The aim was to find the biaxial strain in the (010) plane at which the density of Y2Sc2Ga2InN7 (Imm2) reached 6.20 g/cm³, within 0.01 g/cm³. This was determined by calculations with r2SCAN in the unnamed plane-wave code. Only the settings -1, 0, +1 and +2 % were accessible to the calculations.

A first calculation was carried out at 0 % and gave 6.13 g/cm³.
The current value was too low, and because stretching a crystal usually lowers its density, the search turned to the side this implied. At -1 % the result was 6.20 g/cm³.
This met the target of 6.20 g/cm³ within the tolerance, and no further runs were made.